## Choosing the biaxial strain in the (10-10) plane for a target density in Hg2TeSe (R3m)

The task is to find the biaxial strain in the (10-10) plane at which the density of Hg2TeSe (R3m) reaches 8.03 g/cm³, within 0.01 g/cm³. We answer this with Stillinger-Weber calculations in LAMMPS. The settings we are able to run are 0, +1, +2 and +3 %, and no others.

We start at 0 % and get 8.18 g/cm³. It helps to remember that stretching a crystal usually lowers its density. Our value is too high, so +1 % is the next setting on the right side, and it gives 8.10 g/cm³.

A linear estimate from the last two runs points to about +1.9 %. We take +2 %, the closest available setting, and get 8.03 g/cm³. This is within the tolerance of the target, so the search stops here.